Finding the biaxial strain in the (111) plane that gives Fe7Ni (Im-3m) a set strain normal to the plane

Target: a strain normal to the plane of 0.95 % for Fe7Ni (Im-3m), within 0.09 %. Calculations with PBE in GPAW search over biaxial strain in the (111) plane. Only the settings -1.6, -0.8, +0.8 and +1.6 % are available for runs.

The first run, at +1.6 %, gives -0.76 %. The value so far is too low. Since a crystal that is stretched in a plane usually gets thinner across it, the next run uses +0.8 %, which gives -0.39 %. On a straight line through the last two points, the target lies at about -2.10 %. A run at the nearest setting, -1.6 %, gives 0.98 %. The result lies within tolerance, and the search is complete after three runs.